Target: a mean nearest-neighbour distance of 2.557 Å for Ge4Se3S (single layer), to within 0.004 Å. Variable: share of Se replaced by Te. Calculations: PBEsol, GPAW 26.7.0. Calculations are available only at 0, 33.3, 66.7, 83.3 and 100 %.

An initial calculation at 100 % gives 2.603 Å. Run 1 was placed at a boundary setting and returned a value above the target. All remaining candidates lie on one side of it. The next run, at 83.3 %, returned 2.564 Å.

The value moved toward the target without reaching it, so the setting is taken further, to 66.7 %. Result: 2.555 Å. The deviation from the target 2.557 Å is within the tolerance, so the search stops here. The setting for exactly 2.557 Å, interpolated from the runs, is about 70.4 %.

Runs are tabulated below in the sequence in which they were performed.

| share replaced (%) | mean nearest-neighbour distance (Å) |
|---|---|
| 100 | 2.603 |
| 83.3 | 2.564 |
| 66.7 | 2.555 |